Finding a target maximum zone-centre phonon frequency without LO shift among crystals of two elements

This search looked among 16 crystals of two elements for one with a maximum zone-centre phonon frequency without LO shift of 318.0 cm⁻¹, within 30.0 cm⁻¹. Candidates were calculated one after another using HSE12s in the unnamed code.

Known values of mean atomic mass for the candidates are listed below.

| candidate | mean atomic mass (u) |
|---|---|
| TiAl3 (Cu3Au type) | 32 |
| FeNi3 (Cu3Au type) | 58 |
| Pt7Sn (Fm-3m) | 186 |
| BaGa2 (P6/mmm) | 92 |
| RuO2 (rutile) | 44 |
| Zn2Si (antifluorite) | 53 |
| GeO2 (rutile) | 35 |
| GaCu7 (Fm-3m) | 64 |
| Ti2Ni (I4/mcm) | 51 |
| VO2 (P4_2/mnm) | 28 |
| Ti2N (I4_1/amd) | 37 |
| FeCo (CsCl type) | 57 |
| CoW (CsCl type) | 121 |
| Ta3In (P4/mmm) | 164 |
| Au7Sn (Fm-3m) | 187 |
| Rh7Sn (Fm-3m) | 105 |

Earlier results for crystals of two elements showed that those with a higher mean atomic mass mostly had a lower maximum zone-centre phonon frequency without LO shift. This guided the choice of candidates. CoW was taken as the first candidate. Its maximum zone-centre phonon frequency without LO shift was 261.3 cm⁻¹. Since the value was too low, Rh7Sn was calculated next, as its mean atomic mass of 105 u was lower. The result was 262.2 cm⁻¹. The result was below the target, and the next candidate was chosen with a lower mean atomic mass. This was BaGa2 (92 u), which gave 188.8 cm⁻¹. The result for BaGa2 moved away from the target, against the rule of thumb, so the mean atomic mass was not all that mattered. The search continued. To raise the value, a lower mean atomic mass was needed. GaCu7, with a mean atomic mass of 64 u, came next and gave 226.7 cm⁻¹. Being too low, this pointed to a crystal with a lower mean atomic mass. The choice was RuO2, with 44 u, and it gave 753.6 cm⁻¹. The straight line through the two latest results met the target at a mean atomic mass of about 61 u, and FeNi3, at 58 u, was the nearest candidate left. It gave 305.1 cm⁻¹. The search ended here, since this crystal was the one being looked for.